It was to be found at which biaxial strain in the (001) plane the volume per atom of PdPt (P4/mmm) comes to 15.34 Å³, within 0.01 Å³. For this, calculations were run with MACE-MPA-0 in MACE 0.3.16. The answer has to be looked for among -1.5, -1, -0.5 and 0 %, since runs are possible at these settings only.

At 0 %, the first run gave 15.44 Å³.
The run so far gave a value that is too high, and stretching a crystal usually gives it more volume. This points towards -1 %, which was run next and gave 15.34 Å³.
This agrees with the target of 15.34 Å³ within the tolerance. In total, two runs were made.